Among 15 crystals that contain indium, we looked for a maximum zone-centre phonon frequency without LO shift of 140 cm⁻¹, within 20 cm⁻¹. The maximum zone-centre phonon frequency without LO shift was computed with PET-OMAD-S in UPET 0.3.1 for one candidate at a time. For each candidate, the bulk modulus is known from earlier calculations, as shown in the following table.

\begin{tabular}{lrr}
\hline
candidate & structure & bulk modulus (GPa) \\
\hline
Y2InN3 & Immm & 161.40 \\
In2CoAg3O6 & C2/m & 132.67 \\
Cs2InAuI6 & P4/mmm & 23.95 \\
AlIn4As3P2 & C2 & 60.58 \\
Ga2InSbN2 & P3m1 & 83.24 \\
In2SbP3 & P-6m2 & 74.43 \\
Ga5InAs4P2 & Pm & 65.89 \\
GaIn3As3N & Pm & 66.77 \\
Sc3GaInN5 & R3m & 195.89 \\
YSc3In3N7 & R3m & 180.86 \\
Ga2InSb2As & I-4m2 & 49.31 \\
Ga3In2AsN6 & P3m1 & 141.78 \\
GaInAs2 & R3m & 57.36 \\
InB3Sb4 & R3m & 64.70 \\
Al3InSb2As2 & P-4m2 & 53.78 \\
\hline
\end{tabular}

Earlier results for crystals that contain indium show that those with a higher bulk modulus mostly have a higher maximum zone-centre phonon frequency without LO shift. We used this to guide the choice.

Ga2InSb2As was calculated first. It gives 226 cm⁻¹.

To lower the result, we chose Cs2InAuI6, whose bulk modulus is lower (23.95 GPa). This gives 146 cm⁻¹.

The result lies within the tolerance. This crystal is the one sought for a target of 140 cm⁻¹, found after two runs.